ZnSn5O6 (Pmm2): finding the strain along [010] under uniaxial stress that gives the wanted volume per atom

At which strain along [010] under uniaxial stress does the volume per atom of ZnSn5O6 (Pmm2) reach 17.197 Å³, within 0.005 Å³? I answered this with PET-OMat-S+D3(BJ) calculations in UPET. Runs are possible at -2, -1, 0, +1 and +2 % and at no other settings.

At 0 % the result is 17.178 Å³. The result so far is too low. Since stretching a crystal usually gives it more volume, I moved to +1 %, which gives 17.199 Å³. That is close enough to 17.197 Å³, so I ended the search here. Interpolated between runs, 17.197 Å³ falls at roughly +0.90 %.